The task is to find, among 11 crystals with the zinc-blende structure, one whose maximum zone-centre phonon frequency without LO shift is 410.92 cm⁻¹ within 20.00 cm⁻¹. The maximum zone-centre phonon frequency without LO shift comes from RPBE calculations in GPAW, run for one candidate at a time.

Every candidate has a known mean atomic mass, shown in the following table.

| candidate | mean atomic mass (u) |
|---|---|
| BeS | 20.54 |
| GaSb | 95.74 |
| BeTe | 68.31 |
| InN | 64.41 |
| BeSe | 43.99 |
| SiC | 20.05 |
| WC | 97.93 |
| TaGe | 126.79 |
| SiGe | 50.36 |
| TiGe | 60.25 |
| BeO | 12.51 |

For crystals with the zinc-blende structure, earlier results link a higher mean atomic mass to a lower maximum zone-centre phonon frequency without LO shift in most cases. This is used to pick the next candidate.

First up is BeSe. Its maximum zone-centre phonon frequency without LO shift comes out at 480.26 cm⁻¹. The result is above the target, so I moved to a crystal with a higher mean atomic mass, namely InN at 64.41 u. It gives 423.31 cm⁻¹. The value is acceptably close to 410.92 cm⁻¹, which makes this crystal the answer.